For 11 crystals that contain aluminium, the formation energy is calculated with PBE in SIESTA 5.4.2, candidate by candidate, until one reaches −0.826 eV/atom within 0.100 eV/atom.

Earlier calculations provide the volume per atom for the candidates as follows.

| candidate | structure | volume per atom (Å³) |
|---|---|---|
| Al3Ga4Sb3As4 | R3m | 26.688 |
| Al3CoNiIr | P4mm | 12.556 |
| LaLu5Al2O12 | Cm | 13.224 |
| YAl3F12 | Im-3m | 14.369 |
| Y2AlGaO6 | R-3 | 10.958 |
| Al4Co | Ccce | 16.625 |
| AlCuIr | Fmmm | 14.102 |
| Al3CuPd3Pt | P4mm | 14.406 |
| Al3Ga2InP6 | Cm | 22.029 |
| AlIn3Ni2Cu2 | I4mm | 15.495 |
| AlGaSbP | Pmm2 | 25.555 |

Earlier results for crystals that contain aluminium show that those with a larger volume per atom mostly have a higher formation energy. The search uses this to choose the next candidate.

First calculated is YAl3F12. Its formation energy comes out as −3.659 eV/atom. The result is too low, so the next candidate has a larger volume per atom: AlGaSbP, with 25.555 Å³. It gives −0.279 eV/atom. Linear estimate from the last two results: a volume per atom of about 23.745 Å³. Nearest candidate left: Al3Ga2InP6, with 22.029 Å³, giving −0.490 eV/atom. The linear estimate from the last two results is a volume per atom of about 16.414 Å³. The closest remaining candidate is Al4Co, with 16.625 Å³. It gives −0.059 eV/atom. For Al4Co, the result moved the wrong way. The volume per atom is therefore not the only factor, and the search continues. With the value too high, Al3CuPd3Pt follows, with a smaller volume per atom of 14.406 Å³. It yields −0.766 eV/atom. With this value inside the tolerance, the crystal is the one sought, and the workflow finishes after five runs.